**Setting strain along [010] under uniaxial stress to reach a chosen volume per atom in TiSi2 (Fddd)**

For TiSi2 (Fddd), the question is which strain along [010] under uniaxial stress yields a volume per atom of 13.889 Å³, within 0.010 Å³. The answer is sought through PBEsol calculations performed with VASP 6.6.1. The runs were restricted to 0, +0.75, +1.5 and +2.25 %, and no other settings can be evaluated.

Starting at 0 %, the value obtained is 13.796 Å³.

At this stage the result is too low. It is known that stretching a crystal usually gives it more volume. The search therefore moves to +0.75 %, where the value is 13.889 Å³.

The search is complete after two runs: +0.75 % gives 13.889 Å³, meeting the target.